Control of band gap in Si5GeN8 (R-3m) by pressure

This section searches for the pressure that gives Si5GeN8 (R-3m) a band gap of 2.44 eV, with a tolerance of 0.01 eV. All runs use PBE, as implemented in GPAW. The available settings are limited to 0, 1.5, 3 and 6 GPa.

A first calculation at 6 GPa gives 2.49 eV. The value from the first run, at the end of the range, is too high. The search therefore continues on the one remaining side with 3 GPa, which yields 2.44 eV. This run is within the tolerance, and the search concludes after two runs.